I wanted to find the pressure at which MgSc2O4 (R3m) has a lattice parameter c of 25.792 Å (tolerance 0.040 Å), so I ran LAMMPS with rigid-ion Morse at several settings. Of all the settings, only 0, 2.5, 5 and 10 GPa are open to me for runs.

I began with 5 GPa, which gave 25.591 Å. The value so far was too low. Since pressure usually shortens the lattice parameters, I knew which side to go to, and the next run at 0 GPa gave 25.980 Å. A linear estimate from the two latest runs gives about 2.4 GPa. The nearest available setting is 2.5 GPa, and there the result was 25.778 Å. This meets the target of 25.792 Å within the tolerance, and I ended the search after three runs.

I have put all of these runs in a table below, in the order they were done.

\begin{tabular}{lr}
\hline
pressure (GPa) & c (Å) \\
\hline
5 & 25.591 \\
0 & 25.980 \\
2.5 & 25.778 \\
\hline
\end{tabular}